**Searching crystals that contain niobium for a target band gap**

Target: a band gap of 2.5 eV, within 0.1 eV. The candidates are 8 crystals that contain niobium. Their band gap is calculated one by one with LAK in VASP 6.6.1. Before these calculations, the structures had been relaxed with LDA. Known values of the mean atomic mass for the candidates are these.

```
candidate  structure  mean atomic mass (u)
TaNbO5            Pm                 50.55
Ta2NbVO10         Pm                 47.55
HfTa2NbO8       Cmm2                 63.44
Li2NbBiO6         R3                 41.18
TiNbSi4         C2/m                 42.19
TaNbRu6       P4/mmm                110.03
Sr2NbSnO6     P4/mmm                 48.29
TaNbB2O8       I-4m2                 35.29
```

Earlier results cover crystals that contain niobium. In them, a smaller band gap usually accompanies a higher mean atomic mass. That trend guides which candidate comes next.

The first candidate is TaNbB2O8. Its band gap comes out at 3.7 eV. The result is above the target. So a crystal with a higher mean atomic mass comes next: TaNbO5, at 50.55 u. It yields 2.5 eV. This is the crystal sought. The search is complete.